The task is to find, among 9 crystals of space group Pmmm, a crystal with a longitudinal speed of sound of 4.52 km/s, give or take 0.07 km/s. Calculations with PET-OMat-S, carried out in UPET, are made for one candidate after another.

Earlier calculations give the mean nearest-neighbour distance of each candidate, and these values are listed in the table below.

```
candidate   mean nearest-neighbour distance (Å)
NbCoNiRu                                 2.6454
VCr3C4                                   2.0379
HfTiGa4                                  2.6399
Al4NiCu2Ag                               2.5777
Al4NiPt2Ru                               2.5818
TaCoCuIr                                 2.6274
AlCoNiIr                                 2.5745
VNi4Mo                                   2.5160
Ta3NbW4                                  2.7864
```

Earlier results for crystals of space group Pmmm show that those with a larger mean nearest-neighbour distance mostly have a lower longitudinal speed of sound. This trend guides the choice of which candidate to try next.

The first candidate is VCr3C4, and its longitudinal speed of sound comes out as 9.15 km/s. That result is too high, so a crystal with a larger mean nearest-neighbour distance comes next: Ta3NbW4, whose mean nearest-neighbour distance is 2.7864 Å. It gives 4.42 km/s. The result falls short of the target. We therefore choose NbCoNiRu, with its smaller mean nearest-neighbour distance of 2.6454 Å, and the calculation gives 6.09 km/s. The results gathered so far, read alongside the rule that steered the search, point to a mean nearest-neighbour distance somewhere between 2.6454 Å and 2.7864 Å for the crystal we are looking for. None of the remaining candidates lies in that range, so the search stops here. Of all the crystals computed, Ta3NbW4 came nearest, at 4.42 km/s.